Here are 11 films with (010) faces. We want one whose band gap comes to 5.291 eV, within 0.200 eV. Candidates are calculated one after another with PBEsol in Quantum ESPRESSO 7.5. Earlier calculations already give the mean nearest-neighbour distance of each candidate. The table below lists them.

| candidate | crystal structure | film | mean nearest-neighbour distance (Å) |
|---|---|---|---|
| Sc4InN5(010) | Immm | 4.5 Å | 2.15 |
| LiBO2(010) | P2_1/c | 8.7 Å | 1.49 |
| In3SbP2(010) | Imm2 | 6.4 Å | 2.58 |
| CaZnF4(010) | Cmmm | 7.1 Å | 2.06 |
| CoNiSi(010) | Pnma | 3.6 Å | 2.30 |
| Y2Sc2InN5(010) | Immm | 4.7 Å | 2.20 |
| Ta4V(010) | Fmmm | 4.6 Å | 2.65 |
| PdSeS(010) | P2_1/c | 5.7 Å | 2.26 |
| YNbO4(010) | C2/c | 16.4 Å | 1.94 |
| NiPdSi2(010) | Pmn2_1 | 16.1 Å | 2.33 |
| HfTiSi2(010) | P2_1/m | 5.5 Å | 2.48 |

Among films with (010) faces, a larger mean nearest-neighbour distance usually goes with a smaller band gap. The search uses this as a guide.

Starting with Sc4InN5(010), we get 0.991 eV. That is too low, so the next candidate should have a smaller mean nearest-neighbour distance. The choice is LiBO2(010), whose mean nearest-neighbour distance is 1.49 Å. It gives 5.279 eV. The result falls within the tolerance. This is the crystal the search set out to find.